## Search for the biaxial strain in the (10-10) plane that gives WSiC2 (P3m1) the wanted strain normal to the plane

For WSiC2 (P3m1), the biaxial strain in the (10-10) plane was sought at which the calculated strain normal to the plane equals -1.41 % within 0.20 %. All runs used PBE in VASP. Runs are restricted to -2.4, -1.2, +1.2 and +2.4 %.

Starting at -1.2 %, the calculation yields 0.87 %. Because a crystal that is stretched in a plane usually gets thinner across it, a result that is too high points to +2.4 % as the next setting. That run gives -1.48 %. Since this is within the tolerance, no further runs are needed, and the search is complete after two runs.